This search covers 10 crystals of space group R-3c. The target band gap is 2.818 eV, within 0.100 eV. Candidates are calculated one after the other with LDA in Quantum ESPRESSO. Before these calculations, the structures had been relaxed with r2SCAN. Known mean atomic mass of the candidates:

```
candidate  mean atomic mass (u)
LaCrS3                     57.4
Fe2S3                      41.6
LiNO3                      13.8
VF3                        27.0
Zr3O                       72.4
GaBO3                      25.7
LaCrO3                     47.8
InBO3                      34.7
NaNO3                      17.0
LaCrSe3                    85.6
```

For crystals of space group R-3c, earlier results link mean atomic mass and band gap. A higher mean atomic mass mostly comes with a smaller band gap. The choice below follows this.

Run 1 is for Zr3O. It gives 0.000 eV.

This is too low. The next choice is InBO3, whose mean atomic mass is lower, at 34.7 u. It gives 2.796 eV.

This is the crystal we were looking for. No further candidate is needed.